### Determination of the pressure that gives Ni3PtSi3Ge (Pm) a specified mean nearest-neighbour distance

The task is to determine the pressure at which the mean nearest-neighbour distance of Ni3PtSi3Ge (Pm) reaches 2.291 Å, within 0.001 Å. This is addressed by calculations with PBEsol in VASP. Only the following settings can be evaluated: 0, 3, 6 and 9 GPa.

An initial run is made at 0 GPa and gives 2.317 Å. With the result too high, the next setting is chosen on the side indicated by physics: pressure usually brings the atoms closer together. The run at 3 GPa returns 2.308 Å. A straight line through the last two runs reaches the target at about 8.7 GPa. The nearest available setting is 9 GPa, which gives 2.291 Å. The result agrees with the target of 2.291 Å within the tolerance, so no further runs are needed.